The question here is at which pressure the effective electron mass of GaB3AsN3 (Cm) reaches 0.63 mₑ, within 0.01 mₑ. We answer it with calculations using LDA in CP2K 2026.2. Keep in mind that runs exist for 0, 2, 3 and 4 GPa only.

Starting at 0 GPa, we obtain 0.73 mₑ. The first run was made at an extreme setting, and the result was above the target. Only one side of the range is left to try. With 3 GPa the value is 0.66 mₑ. A linear estimate from the last two runs puts the target near 4.3 GPa. We use the closest available setting, 4 GPa, and get 0.63 mₑ. Since this is within the tolerance, the search is complete.